The task is to find the pressure at which Zr2Mo3Sn2C3 (P3m1) has a volume per atom of 18.1 Å³, to within 0.1 Å³, using calculations with PBE in GPAW. Only 0, 3, 6 and 12 GPa are available as settings for the runs, and any answer must be chosen from among them.

At 3 GPa, where we start, the calculation gives 17.7 Å³.

Our current result is too low, and we know that pressure lowers the volume per atom. This tells us which side of the range to search, and the next run, with 0 GPa, gives 18.1 Å³.

At 0 GPa the result of 18.1 Å³ lies within the tolerance, and after two runs the search is complete.